Calculations with PBEsol, run in GPAW, can tell us at which biaxial strain in the (001) plane the maximum atomic spin moment of Fe2CoNiB2 (Pma2) comes to 1.788 μB, within a tolerance of 0.006 μB. The calculations can only be carried out at a fixed set of settings, namely 0, +0.5, +1 and +1.5 %.

The search opens at 0 %, with a result of 1.708 μB. The first run already used a setting at one end of the available range, and its result came out too low. That leaves only settings on one side to try, so the next run uses +1 %. It gives 1.791 μB. The target of 1.788 μB has now been reached closely enough, and the search finishes after two runs.